### Tuning the mean nearest-neighbour distance of Ga2O3 (C2/m) by share of Ga replaced by Al

This memo records a search for the share of Ga replaced by Al at which Ga2O3 (C2/m) reaches a mean nearest-neighbour distance of 1.815 Å, give or take 0.002 Å. All runs use PBE in the unnamed plane-wave code. My runs are limited to 0, 25, 50, 75 and 100 %.

At 100 % the result is 1.803 Å.

I began at one end of the available settings. The value was too low, so the only settings left to try were on one side, and I continued with 50 %. It gave 1.820 Å.

From the last two runs, a linear estimate points to about 65 %, so I chose 75 % as the nearest available setting. It gives 1.812 Å.

I have to report that none of the settings fits. 50 % and 75 % are neighbours and bracket 1.815 Å, but both are outside tolerance. Of the two, 75 % is closer at 1.812 Å. A linear estimate between them gives about 66 %.